At what biaxial strain in the (0001) plane is the mean nearest-neighbour distance of ZrHfTiPb3O9 (P3m1) equal to 2.0779 Å, within 0.0007 Å? We settle this with r2SCAN calculations in VASP. Keep in mind that the runs are limited to -1, 0, +1 and +2 %.

The first run, at 0 %, gives 2.0800 Å. The current value is too high. From physics, stretching a crystal usually moves its atoms apart, so the search moves on to −1 %. The result is 2.0764 Å. So the search ends without a match. Between −1 % and 0 % the result crosses 2.0779 Å, yet both results miss the tolerance. We report −1 %, which gives 2.0764 Å, as the closest. A linear estimate puts the target at about −0.6 %.